## Finding the share of Al replaced by In at which AlP (zinc blende) reaches a target transverse speed of sound

Problem: for AlP (zinc blende), which share of Al replaced by In brings the transverse speed of sound to 3.7 km/s within 0.1 km/s? Each trial is a PBEsol calculation in GPAW. We may compute the crystal at 0, 25, 50, 75 and 100 % and at no other setting.

The first run, at 50 %, gives 3.2 km/s. This is too low, and one run cannot show which way to go, so a second run is made at 25 %. It gives 3.7 km/s. This is within the tolerance, and the search stops here, after two runs.